The goal is a volume per atom of 11.175 Å³ for CoNi2Cu2 (R3m), within 0.020 Å³. The setting varied is the biaxial strain in the (0001) plane. Calculations use EAM in LAMMPS 22 Jul 2025. Calculations are restricted to the settings -1.5, -1, -0.5 and 0 %.

The search starts at -0.5 %. The result is 11.205 Å³. The value so far is too high. Since stretching a crystal usually gives it more volume, the next setting is taken from the side this points to. That setting is -1.5 %. It gives 11.045 Å³.

One result at -1.5 % and one at -0.5 % lie on either side of the target. A run at -1 % falls between these settings. Its result is 11.125 Å³. The target of 11.175 Å³ lies between the results for -1 % and -0.5 %. These two settings are neighbours in the available range. Neither result is within the tolerance. The closest is -0.5 %, with 11.205 Å³. A straight line between the two results reaches the target at about -0.69 %.